Target: a volume per atom of 20.30 Å³ for Ta3Mn3Sb2 (Pmm2), with a tolerance of 0.20 Å³. We vary the share of Mn replaced by Hf and calculate each case with SevenNet-l3i5 in SevenNet. Only 0, 33.3, 66.7 and 100 % are possible settings for a run here.

We start at 33.3 % and get 18.00 Å³. This is below the target, and one run is not enough to know which way to move. At 100 % the result is 20.19 Å³. The result matches 20.30 Å³ within the tolerance, which ends the search after two runs.